Which of 10 crystals of space group Pmm2 has a maximum zone-centre phonon frequency without LO shift within 6.0 cm⁻¹ of 203.5 cm⁻¹? Candidates are calculated one by one with MACE-MPA-0 in MACE.

For each candidate, the mean atomic mass is available in advance:

| candidate | mean atomic mass (u) |
|---|---|
| Ni2AgSn | 85.99 |
| Al2CuAg | 56.34 |
| Ni2CuSn | 74.91 |
| MgZn3Se4 | 67.04 |
| ZrTiCr2N4 | 37.39 |
| Co3Rh | 69.93 |
| Cu2AgSn | 88.42 |
| Co6NiRu | 64.17 |
| Ru5Re3 | 133.00 |
| TaPtIrW | 188.02 |

The candidates are crystals of space group Pmm2. For such crystals of space group Pmm2, earlier results link a higher mean atomic mass with a lower maximum zone-centre phonon frequency without LO shift in most cases. The choice relies on this link.

Starting with TaPtIrW, the result is 151.7 cm⁻¹. To bring the value up, Ru5Re3 is calculated next, with a lower mean atomic mass of 133.00 u. It yields 191.3 cm⁻¹. Since the value is below the target, a crystal with a lower mean atomic mass is chosen next. This is Ni2AgSn (85.99 u), which gives 204.3 cm⁻¹. This is within the tolerance. The search ends after three runs with this crystal.